Here the pressure is varied until the calculated mean nearest-neighbour distance of Zr2HfO6 (I4/mmm) lies within 0.001 Å of 2.183 Å. All runs use vdW-DF-cx in SIESTA. The available settings are 0, 1.5, 3, 4.5 and 6 GPa, and runs at any other setting are not possible.

The search begins at 0 GPa, where the calculation gives 2.196 Å. It is known that pressure usually brings the atoms closer together. With the value so far too high, the workflow continues on the side this indicates and calculates 1.5 GPa, which yields 2.192 Å.

A straight line through the last two runs reaches the target at about 4.9 GPa. The nearest available setting is 4.5 GPa, which gives 2.184 Å. Since the result falls inside the tolerance, the search is complete after three runs.

For reference, the runs described so far are listed below in the order in which they were performed.

| pressure (GPa) | mean nearest-neighbour distance (Å) |
|---|---|
| 0 | 2.196 |
| 1.5 | 2.192 |
| 4.5 | 2.184 |